Which of these 10 crystals of three elements has a longitudinal speed of sound of 2.507 km/s, within 0.200 km/s? The longitudinal speed of sound is calculated with optB88-vdW in CP2K, one candidate at a time. For each candidate, the mean nearest-neighbour distance is known from earlier calculations:

| candidate | mean nearest-neighbour distance (Å) |
|---|---|
| Rb4I3Br (Pm-3m) | 3.6225 |
| CdGeAs2 (I-42d) | 2.5489 |
| Rb2PtH4 (I4/mmm) | 2.0395 |
| ZnSiN2 (P3m1) | 1.7905 |
| LiAlS2 (R-3m) | 2.4812 |
| Al2SbAs (R3m) | 2.5433 |
| Hf2CN4 (P-3m1) | 1.7203 |
| CsLaTe2 (R-3m) | 3.4125 |
| Cd4Te3S (Pm-3m) | 3.0138 |
| Al2PN (P3m1) | 2.0358 |

Among crystals of three elements, a larger mean nearest-neighbour distance has mostly gone with a lower longitudinal speed of sound in earlier results. That is a useful guide for picking the next candidate.

First up is CsLaTe2, with a result of 3.105 km/s.

Since the result is above the target, a crystal with a larger mean nearest-neighbour distance comes next. Rb4I3Br, at 3.6225 Å, gives 2.463 km/s.

So this is the crystal in question, and the search stops after two runs.